**Choosing the biaxial strain in the (001) plane that gives CoNiPt (Imm2) a wanted strain normal to the plane**

At which biaxial strain in the (001) plane does the strain normal to the plane of CoNiPt (Imm2) come to -0.857 %, within 0.200 %? This is answered with calculations in MACE 0.3.16, using MACE-MPA-0. The available settings are limited to -2, -1, +1 and +2 %.

We begin with a run at -2 %. This gives 1.928 %.

At this point the value is too high. The relevant fact is that a crystal that is stretched in a plane usually gets thinner across it. This points to +1 % as the next setting. The run gives -0.798 %. This value is close enough to -0.857 %. The search ends after two runs.